**Picking one of the point defects in crystals that contain arsenic by its change in volume per atom**

I looked for a crystal among 12 point defects in crystals that contain arsenic whose change in volume per atom is 1.614 % to within 0.080 %, computing one at a time with PBE in the unnamed code.

Earlier calculations give the distance to the site's neighbours of each candidate:

| candidate | crystal structure | defect | mean distance to neighbours (Å) |
|---|---|---|---|
| GaInAsP | R3m | S-doped, cell of 28 atoms | 2.61 |
| Ga7Sb6As | R3m | P-doped, cell of 42 atoms | 2.45 |
| OsAsP | Pmn2_1 | S-doped, cell of 24 atoms | 2.43 |
| In3SbAs2 | Pm | Te-doped, cell of 24 atoms | 2.95 |
| Ta2AsP | Imm2 | 25% Hf | 2.63 |
| SrAuAs | Cmcm | Te-doped, +3% biaxial strain in the (10-10) plane, cell of 24 atoms | 2.87 |
| CaCoAgAs2 | I-4m2 | Pd-doped, cell of 30 atoms | 2.73 |
| ScBAs2 | Cm | Cd-doped, cell of 36 atoms | 3.08 |
| Ga4In3As2P5 | Cm | 11.1% Sn | 2.61 |
| Ga2In2As3P | R3m | Hg-doped, cell of 32 atoms | 2.61 |
| Li4Zn4AsP3 | P-43m | Sn-doped, cell of 48 atoms | 2.63 |
| BAs | zinc blende | C-doped, cell of 54 atoms | 2.09 |

Earlier results for point defects in crystals that contain arsenic show that a larger distance to the site's neighbours mostly goes with a larger change in volume per atom, which guides the choice here.

First up: Pd-doped CaCoAgAs2, giving 0.999 %. Fell short. Next, Te-doped SrAuAs, whose distance to the site's neighbours is larger at 2.87 Å, gives 0.922 %. The result of Te-doped SrAuAs moved away from the target, so the distance to the site's neighbours is only part of the picture. As the value fell short of the target, Te-doped In3SbAs2, whose distance to the site's neighbours is larger at 2.95 Å, was calculated next and gave 1.384 %. Linear estimate: the target sits at a distance to the site's neighbours near 2.99 Å. Of the remaining candidates, Cd-doped ScBAs2 (3.08 Å) is closest, giving 1.559 %. So this one matches 1.614 %, and the search ends here.